# A target minimum direct gap among crystals with the cubic perovskite structure

We search 9 crystals with the cubic perovskite structure for a minimum direct gap of 3.59 eV, within 0.08 eV, running PW91 in GPAW for one candidate at a time. All structures used here come from a prior relaxation with PBE.

The mean atomic mass of each candidate is already known and listed below:

```json
[
  {"candidate": "CsPbI3", "mean atomic mass (u)": 144.2},
  {"candidate": "CsCdF3", "mean atomic mass (u)": 60.5},
  {"candidate": "CsSnF3", "mean atomic mass (u)": 61.7},
  {"candidate": "CsHgF3", "mean atomic mass (u)": 78.1},
  {"candidate": "YAlO3", "mean atomic mass (u)": 32.8},
  {"candidate": "CsPbF3", "mean atomic mass (u)": 79.4},
  {"candidate": "CaZrO3", "mean atomic mass (u)": 35.9},
  {"candidate": "BaZrO3", "mean atomic mass (u)": 55.3},
  {"candidate": "LaAlO3", "mean atomic mass (u)": 42.8}
]
```

Earlier results for crystals with the cubic perovskite structure point to a trend. A higher mean atomic mass mostly comes with a smaller minimum direct gap, so we pick candidates accordingly.

First up is CsHgF3, which gives 2.58 eV. That's too low, so next is a crystal with a lower mean atomic mass: LaAlO3, at 42.8 u. It gives 3.64 eV. That matches the target within the tolerance. This crystal is the one we were looking for.